### Picking one of the crystals of space group P-4m2 that contain selenium by its band gap

Which of 8 crystals of space group P-4m2 that contain selenium has a band gap of 0.299 eV, within 0.060 eV? To find out, I calculated the band gap for one candidate at a time. I used LDA (VWN) in FLEUR. These calculations start from structures that had already been relaxed with PBEsol. The mean atomic mass does not need to be calculated. The table lists it for every candidate.

| candidate | mean atomic mass (u) |
|---|---|
| LiGaSe2 | 59 |
| Cd2SeS | 84 |
| Hg2SeS | 128 |
| HgCdSe2 | 118 |
| Cd2TeSe | 108 |
| Mg2SeS | 40 |
| Zn2TeSe | 84 |
| Zn2SeS | 60 |

Among crystals of space group P-4m2 that contain selenium, a higher mean atomic mass mostly goes with a smaller band gap. This is known from earlier results. It helps us choose the next candidate. The search begins with Zn2TeSe. Its band gap is 0.793 eV. Since the value is too high, the search moves to a higher mean atomic mass. The next candidate is Cd2TeSe, with 108 u. It gives 0.257 eV. The target of 0.299 eV is met within the tolerance. The search over crystals took two runs.